### Tuning the band gap of CrMoO6 (Amm2) by biaxial strain in the (001) plane

The question is at which biaxial strain in the (001) plane the band gap of CrMoO6 (Amm2) reaches 1.303 eV, within 0.020 eV. Calculations with PBEsol in VASP 6.6.1 answer it. Only the settings -1.5, -0.75, 0, +0.75 and +1.5 % are available for runs.

The search starts at 0 %. The value there is 1.387 eV.
This is too high. One run does not show which way to go. A second run at +0.75 % gives 1.312 eV.
The result matches the target of 1.303 eV within the tolerance. The search stops after two runs.